Out of 8 point defects in crystals that contain indium, we look for a crystal whose defect formation energy comes to 3.099 eV, allowing 0.200 eV. Its defect formation energy is computed candidate by candidate with PBEsol in Quantum ESPRESSO 7.5. Before the search begins, it helps to recall the outward shift of the neighbours of each candidate, which earlier calculations have already provided. These values are given in the following table.

| candidate | crystal structure | defect | mean outward shift of neighbours (Å) |
|---|---|---|---|
| Y2Sc2InN5 | Cm | In-on-Sc antisite (site 1 of 2), cell of 30 atoms | 0.07 |
| Al3Ga2InN6 | Cm | Al vacancy (site 2 of 3), cell of 35 atoms | 0.23 |
| Ga2InN3 | P3m1 | In vacancy (site 2 of 2), cell of 35 atoms | 0.05 |
| Ga4InN5 | I-4 | N vacancy (next to 3 Ga and 1 In), cell of 29 atoms | −0.04 |
| Al3InO6 | R3 | In vacancy, cell of 39 atoms | 0.08 |
| GaInN2 | P-4m2 | Ga vacancy, cell of 31 atoms | 0.32 |
| Ga3InP4 | R3m | In vacancy, cell of 31 atoms | −0.32 |
| TaInSe2 | P-6m2 | In vacancy, cell of 35 atoms | −0.05 |

Among point defects in crystals that contain indium, a larger outward shift of the neighbours has mostly gone together with a higher defect formation energy in earlier results, and the search uses this to decide which candidate to try.

1. For the first candidate, the In vacancy in TaInSe2, the defect formation energy is found to be 0.746 eV.
2. That result is too low, so a crystal with a larger outward shift of the neighbours comes next: the In vacancy in Al3InO6, whose outward shift of the neighbours is 0.08 Å. It gives 7.939 eV.
3. From the last two points, a straight line reaches the target at an outward shift of the neighbours of about −0.01 Å. We therefore calculate the N vacancy in Ga4InN5, whose outward shift of the neighbours of −0.04 Å is closest, and obtain 3.098 eV.

With that, the search is over, since this crystal matches the target within the tolerance after three runs.